Which of 11 crystals of space group P2/m that contain sulfur has a volume per atom of 30.8 Å³, within 0.4 Å³? We calculate the volume per atom with LDA in CP2K, one candidate at a time.

We already have the mean atomic mass for all candidates. They are listed here.

| candidate | mean atomic mass (u) |
|---|---|
| Sb4Te4SeS | 110.8 |
| Pb3SeS2 | 127.4 |
| SiSeS | 46.4 |
| Al4Se3S3 | 44.1 |
| Bi4Te4SeS | 145.7 |
| Cd3SeS2 | 80.1 |
| Sn3SeS2 | 83.2 |
| In4Se3S3 | 79.2 |
| Sn4TeSeS2 | 93.2 |
| ZrSnS4 | 56.4 |
| Zr2TiSnS8 | 50.5 |

In crystals of space group P2/m that contain sulfur, mean atomic mass and volume per atom mostly rise together: a higher mean atomic mass goes with a larger volume per atom. Earlier results show this, and we use it here.

1. We start with Pb3SeS2. The result is 25.4 Å³.
2. Too low. We move to a higher mean atomic mass and pick Bi4Te4SeS, whose mean atomic mass is 145.7 u. This gives 30.7 Å³.

This is the crystal we wanted. It took two runs.